Our task is to find, among 13 crystals that contain samarium, a crystal whose density equals 4.3 g/cm³ within 0.2 g/cm³. Calculations with PBE in VASP 6.6.1 are carried out for one candidate at a time. The known values of the mean atomic mass for the candidates are given in the following table.

| candidate | mean atomic mass (u) |
|---|---|
| LiSm (rock salt) | 78.65 |
| SmInO (P4/mmm) | 93.73 |
| SmScO3 (Pnma) | 48.66 |
| Sm3H (Pm-3n) | 113.02 |
| Sm3Ta (Fm-3m) | 158.01 |
| SmNb (P-3m1) | 121.63 |
| SmNb (Cmmm) | 121.63 |
| SmF (Cmmm) | 84.68 |
| LiSm (P4/nmm) | 78.65 |
| SmIrF (P4/mmm) | 120.53 |
| SmF (rock salt) | 84.68 |
| SmNb (rock salt) | 121.63 |
| SmHf2H (P4/mmm) | 127.09 |

Since earlier results for crystals that contain samarium show that a higher mean atomic mass mostly accompanies a higher density, we let the mean atomic mass guide the choice.

For SmNb (rock salt), the first candidate, the density is found to be 7.6 g/cm³. Since the value is too high, the next candidate should have a lower mean atomic mass. We choose LiSm (rock salt) (78.65 u), which gives 4.4 g/cm³. For LiSm (rock salt) we obtain 4.4 g/cm³, which satisfies the condition. This concludes the search after two runs.